A crystal with the wanted ionisation energy among films with (110) faces

Using HSE06 in the unnamed code, we calculate the ionisation energy of 12 films with (110) faces one by one until one reaches 6.732 eV within 0.100 eV. The table lists the mean nearest-neighbour distance of each candidate as obtained in earlier calculations.

| candidate | crystal structure | film | mean nearest-neighbour distance (Å) |
|---|---|---|---|
| Cu2SiS3(110) | Cmc2_1 | 10.9 Å | 2.152 |
| ScTaO4(110) | P2/c | 3.7 Å | 1.937 |
| SiO2(110) | rutile | 8.9 Å | 1.725 |
| MgVO3(110) | Cmcm | 4.7 Å | 1.729 |
| CdSiP2(110) | I-42d | 14.0 Å | 2.306 |
| Mg2V2O7(110) | C2/m | 15.1 Å | 1.755 |
| Pb7Se2S5(110) | C2/m | 8.2 Å | 2.734 |
| ZnBeTe2(110) | I-42d | 8.3 Å | 2.454 |
| ZrO2(110) | P2_1/c | 7.3 Å | 2.014 |
| Mg2SbN3(110) | Cmc2_1 | 15.4 Å | 1.982 |
| CuBSe2(110) | I-42d | 5.6 Å | 2.084 |
| HfO2(110) | Pca2_1 | 7.2 Å | 2.016 |

In earlier results for films with (110) faces, the ionisation energy is mostly lower where the mean nearest-neighbour distance is larger. This is used to pick candidates.

The first calculation, for SiO2(110), gives 8.957 eV.

The result is above the target, so the next candidate has a larger mean nearest-neighbour distance. Cu2SiS3(110), at 2.152 Å, gives 6.037 eV.

A linear estimate from the last two results places the target near a mean nearest-neighbour distance of 2.050 Å. The closest remaining candidate is HfO2(110), at 2.016 Å, which gives 6.729 eV.

This is the crystal that was looked for, and the search ends.